Goal: find among 16 crystals that contain antimony a crystal whose density is 7.241 g/cm³, within 0.200 g/cm³. Each candidate was calculated separately with PBE in VASP 6.6.1. We used the known mean atomic mass of the candidates, listed here.

| candidate | structure | mean atomic mass (u) |
|---|---|---|
| GeSbTe3 | P4mm | 115 |
| VSbS4 | F-43m | 50 |
| SbH | Pmmn | 61 |
| Ge2Sb | CdI2 type | 89 |
| Sc2GaSbAs2 | P-4m2 | 72 |
| Al4B3Sb | F-43m | 33 |
| Eu2MgSb2 | P4/mmm | 114 |
| Si3Sb2Te | P6/mmm | 76 |
| Ge2Sb2O | P-3m1 | 81 |
| HfPb2Sb3 | P6/mmm | 160 |
| Ge3SbSe | P-6m2 | 84 |
| In4SbAs3 | I-42m | 101 |
| BiSb4O | F-43m | 119 |
| Ga4Sb3As | P3m1 | 90 |
| B2BiSb | P-4m2 | 88 |
| SbP3S4 | P-43m | 43 |

Earlier results for crystals that contain antimony showed that those with a higher mean atomic mass mostly have a higher density. This guided the choice of candidates.

For Ge3SbSe, the first candidate, the result was 5.675 g/cm³.

Since the result was too low, we chose Eu2MgSb2, with a higher mean atomic mass (114 u). Its result was 3.528 g/cm³.

Against the rule of thumb, Eu2MgSb2 took the result further from the target. The mean atomic mass alone did not decide it, and we continued. Since the result was too low, we chose HfPb2Sb3, with a higher mean atomic mass (160 u). Its result was 8.571 g/cm³.

Too high. The next candidate, BiSb4O, had a lower mean atomic mass of 119 u and came out at 7.171 g/cm³.

This crystal met 7.241 g/cm³, which ended the search after four runs.